Task: find the biaxial strain in the (001) plane that brings the volume per atom of NaTi2BiO6 (P4mm) to 11.785 Å³. The result may deviate by 0.005 Å³. We compute with LDA in VASP. The available settings are 0, +0.5, +1 and +1.5 %. No others can be used.

The first run is at 0 %. It gives 11.686 Å³. The value so far is too low. We know that stretching a crystal usually gives it more volume. The next setting is therefore +1 %. It gives 11.743 Å³.

The linear estimate from the last two runs is about +1.74 %. We run the nearest setting, +1.5 %. The result is 11.788 Å³. This meets the target. The answer is +1.5 %, with 11.788 Å³. The search took three runs.